### Tuning the uniaxial stress of Sn (I4_1/amd) by strain along [001] under uniaxial stress

Using VASP 6.6.1 with PBEsol, we change the strain along [001] under uniaxial stress for Sn (I4_1/amd) until its uniaxial stress lies within 0.1 GPa of 0.8 GPa. Calculations are limited to the settings -1, -0.5, +0.5 and +1 %.

A first calculation at −1 % yields −0.9 GPa. The current result is too low. Because more stretching needs more tensile stress, the step goes to +0.5 %. It gives 0.4 GPa.

A straight line through the last two results points to roughly +0.96 %. We take +1 %, the nearest setting available, and get 0.7 GPa. That meets the target 0.8 GPa within the tolerance. Search complete after three runs.

Table of the runs described above, in the order made:

| strain (%) | uniaxial stress (GPa) |
|---|---|
| −1 | −0.9 |
| 0.5 | 0.4 |
| 1 | 0.7 |